# Which of the crystals that contain lead has the wanted minimum direct gap?

Here we search among 10 crystals that contain lead for one with a minimum direct gap of 5.370 eV, within 0.200 eV. Each candidate is calculated in turn with LDA (VWN) in FLEUR. Before these calculations, the structures were relaxed with a different method, PBE. Each candidate comes with a known mean atomic mass, as listed below.

| candidate | structure | mean atomic mass (u) |
|---|---|---|
| Pb5Te4S | I4/mmm | 158 |
| Sr3PbF8 | Pm-3m | 52 |
| SrTi2PbO6 | P4/mmm | 49 |
| PbZrO3 | Amm2 | 69 |
| Ca3PbF8 | Pm-3m | 40 |
| MgPb2F6 | P-3m1 | 61 |
| PbZrO3 | Pnma | 69 |
| Pb3Se2S | Immm | 135 |
| Mg2PbSe3 | P-3m1 | 82 |
| PbSbAsO6 | P312 | 56 |

Earlier results for crystals that contain lead show that those with a higher mean atomic mass mostly have a smaller minimum direct gap, and we use this to guide the choice.

Starting with PbZrO3 (Amm2), we get 2.838 eV. That is too low, so next comes a crystal with a lower mean atomic mass: Ca3PbF8, whose mean atomic mass is 40 u. It gives 5.465 eV. Its value matches the target of 5.370 eV within the tolerance, so this is the crystal the search was meant to find.